### Search among point defects in crystals that contain oxygen for a crystal with a prescribed change in volume per atom

The question addressed was which of 14 point defects in crystals that contain oxygen attains a change in volume per atom of -7.5 %, within 0.2 %. The change in volume per atom was calculated successively for single candidates, using PBE with SIESTA 5.4.2. For each candidate, the distance to the site's neighbours was determined in earlier calculations. These values are listed in the following table.

```
candidate  crystal structure                                            defect  mean distance to neighbours (Å)
ZrO2                    Ccce  6.25% F, +1.5% biaxial strain in the (110) plane                            2.174
RbKSn2O3                R-3m  12.5% Sb, +1% biaxial strain in the (0001) plane                            2.053
Zn6CdO7                 C2/m                                           7.14% N                            2.201
ZnCuO2                  P3m1                                           11.1% Y                            2.198
ScGa2InO6                 R3                                            25% Sn                            2.250
Ta2O5                   Cmmm                                              5% F                            2.239
In2O3                   R-3c                                            25% Si                            1.866
Ba2ZrNbO6             P4/mmm                                          16.7% Cl                            2.601
NbAlPb2O6             P4/mmm                                           8.33% F                            2.144
TiWO5                 Pmn2_1                                              5% N                            1.875
Re2MoO9                 Cmmm                         N-doped, cell of 24 atoms                            1.872
KLaTi2O6                Amm2                                           8.33% F                            2.174
TiSi2O6                   C2                        Ag-doped, cell of 36 atoms                            2.014
PbO2                P4_2/mnm                         N-doped, cell of 24 atoms                            2.299
```

For point defects in crystals that contain oxygen, it was found earlier that the change in volume per atom is mostly larger where the distance to the site's neighbours is larger. This trend is used in selecting candidates. The search was started with Ag-doped TiSi2O6. Its change in volume per atom was found to be 0.8 %. A result above the target was obtained, so In2O3 with 25% Si was selected, having a smaller distance to the site's neighbours of 1.866 Å. The calculation gave -7.6 %. The target of -7.5 % is thus met within the tolerance, and the search is concluded after two runs.